The aim is to find the pressure at which Zn5Se2S3 (R3m) has a maximum zone-centre phonon frequency without LO shift of 338.7 cm⁻¹ to within 0.8 cm⁻¹, using PBEsol in the unnamed code. The settings open to us are limited to 0, 1, 2 and 3 GPa.

The first run, at 2 GPa, gives 343.8 cm⁻¹.

Too high, but a single run gives no direction, so we added a run at 0 GPa. It gives 332.7 cm⁻¹.

A straight line through the last two runs reaches the target at about 1.1 GPa. The nearest available setting is 1 GPa, which gives 338.3 cm⁻¹.

That falls within the tolerance, which ends the search after three runs.